WS2 (R3m): search over strain along [0001] under uniaxial stress for a target density

Goal: a density of 7.69 g/cm³ (within 0.01 g/cm³) for WS2 (R3m), to be reached by adjusting the strain along [0001] under uniaxial stress. All runs used MACE-MPA-0+D3(BJ) in MACE. The runs were limited to -1, 0, +1 and +2 %. No other settings were possible.

Started at 0 %. Result: 7.77 g/cm³. So far the result was too high. It is known that stretching a crystal usually lowers its density. On that basis +1 % was chosen next. It gave 7.69 g/cm³. The search ended here, since the result was inside the tolerance. Total: two runs.